### Finding the pressure at which Pt2Si (I4/mmm) reaches a given density

The question is at which pressure the density of Pt2Si (I4/mmm) reaches 14.850 g/cm³, within 0.020 g/cm³. I answered it with RPBE calculations in VASP. Settings other than 0, 1.5, 3 and 6 GPa cannot be run.

Run one, at 3 GPa: 14.657 g/cm³.

The value so far is too low. Since pressure raises the density, the next run was 6 GPa, which gave 14.862 g/cm³.

The result is within the tolerance. The search is finished after two runs.

Interpolated between the runs, the value 14.850 g/cm³ falls at about 5.82 GPa.